For Sn (bcc), the pressure is to be brought to −2.4 GPa, within 0.2 GPa, by choice of volume per atom. Each run is a calculation with PBEsol+D4 in VASP. The calculations are restricted to the settings 26.661, 27.477, 28.293 and 29.109 Å³.

The first run, at 27.477 Å³, gives −3.6 GPa.

The last result is too low, and a smaller volume means a higher pressure. Accordingly, 26.661 Å³ is tried next. It yields −2.3 GPa.

The deviation from the target −2.4 GPa is within the tolerance. The search ends here.

An exact value of −2.4 GPa corresponds, by interpolation, to about 26.724 Å³.